Which of 11 crystals that contain ruthenium has a net spin moment per atom of 0.73 μB, within 0.04 μB? We calculate the net spin moment per atom for one candidate at a time with PBE in Quantum ESPRESSO. Before these calculations, all structures were relaxed with PBEsol. From earlier calculations, we have the following values of density of states near the Fermi level for the candidates.

```
candidate,structure,DOS within 0.2 eV of the Fermi level (states/eV per atom)
CoNiCuRu,F-43m,1.17
Ba2TaRuO6,Fm-3m,0.35
VCo4Ru5,P4/mmm,1.34
HfRuPb2O6,I4/m,0.29
Sr2RuSnO6,I4/m,0.49
CoRu,Cmmm,1.54
TaRuPb2O6,Pmm2,0.27
V2FeRu,P4/mmm,1.19
MnRu2Si,Heusler,0.57
Co8NiRu,P3m1,0.91
AlRuBi2O6,R-3,0.43
```

Earlier work on crystals that contain ruthenium suggests a helpful rule for them: where the density of states near the Fermi level is higher, the net spin moment per atom is mostly larger as well. This guides the choice.

The first candidate is CoRu, with a net spin moment per atom of 1.17 μB.

Too high, so a lower density of states near the Fermi level is called for. The next choice is CoNiCuRu, at 1.17 states/eV per atom, and it yields 0.97 μB.

That is too high, so we turn to a crystal with a lower density of states near the Fermi level: Co8NiRu, whose density of states near the Fermi level is 0.91 states/eV per atom. It gives 1.31 μB.

Contrary to expectation, Co8NiRu takes us further from the target. The density of states near the Fermi level is evidently not the whole story, and the search continues. With the result above the target, we try Ba2TaRuO6, whose density of states near the Fermi level of 0.35 states/eV per atom is lower. Its result is 0.10 μB.

The last two results, joined by a straight line, suggest a density of states near the Fermi level of about 0.64 states/eV per atom. The closest remaining match is MnRu2Si, with 0.57 states/eV per atom, giving 0.75 μB.

That settles it: this is the crystal the search set out to find.